At which biaxial strain in the (0001) plane does the mean nearest-neighbour distance of ZrHfTiPb3O9 (P3m1) reach 2.0727 Å, within 0.0006 Å? This is answered by calculations with PBEsol in VASP. Runs can be carried out at -1, 0, +1 and +2 %, and at no other setting.

We begin at 0 %, which yields 2.0760 Å. The value so far is too high. Since stretching a crystal usually moves its atoms apart, the next setting is -1 %, which gives 2.0725 Å. This is within the tolerance, so the search ends. By interpolation, 2.0727 Å itself corresponds to about -0.94 %.